Finding the pressure that gives ZnSn2O3 (P4/nmm) its wanted lattice parameter a

This search asks at which pressure ZnSn2O3 (P4/nmm) reaches a lattice parameter a of 3.8538 Å, within 0.0010 Å. SIESTA with LDA supplies the values. The available runs use 0, 0.5, 1 and 2 GPa, and nothing lies in between.

A first run at 0 GPa returns 3.8615 Å.

At this point the value is too high. The next run uses 0.5 GPa, because pressure usually shortens the lattice parameters, and it gives 3.8539 Å.

This lies within the tolerance, so the search stops after two runs.